Search among crystals of space group Pm-3n for a wanted density

Calculations with PBE in GPAW were run one candidate at a time to find which of 8 crystals of space group Pm-3n had a density of 10.93 g/cm³, within 0.20 g/cm³.

The mean atomic mass of each candidate was already known and is listed below.

| candidate | mean atomic mass (u) |
|---|---|
| MgO | 20.2 |
| Nb3Au | 118.9 |
| Ta3Ga | 153.1 |
| Nb3Ga | 87.1 |
| Nb3Al | 76.4 |
| Ti3Pt | 84.7 |
| V3Sb | 68.6 |
| Nb3In | 98.4 |

We used a trend seen in earlier results for crystals of space group Pm-3n: a higher mean atomic mass mostly went with a higher density.

1. The calculation for the first candidate, V3Sb, gave 7.59 g/cm³.
2. The result was below the target, and we moved to a higher mean atomic mass with Nb3Au (118.9 u), which gave 11.02 g/cm³.

That result matched 10.93 g/cm³ within the tolerance, so the search stopped after two runs.